**Search over share of B replaced by Ga for a target bulk modulus in BP (zinc blende)**

This search looks for the share of B replaced by Ga at which BP (zinc blende) has a bulk modulus of 140.64 GPa, within 4.00 GPa. Each run uses PBEsol in VASP 6.6.1. Runs are available only at 0, 25, 50, 75 and 100 %.

The first setting is 75 %. It gives 99.42 GPa. This is too low. One run does not show which way to go, so a second run is made at 100 %. It gives 84.76 GPa. The last two runs, joined by a straight line, point to about 5 %. The next run is at 0 %, the nearest setting. It gives 169.21 GPa. A linear estimate from the last two runs puts the target near 34 %. The closest setting is 25 %, which gives 139.19 GPa. The target of 140.64 GPa is reached within the tolerance. The search ends here after four runs.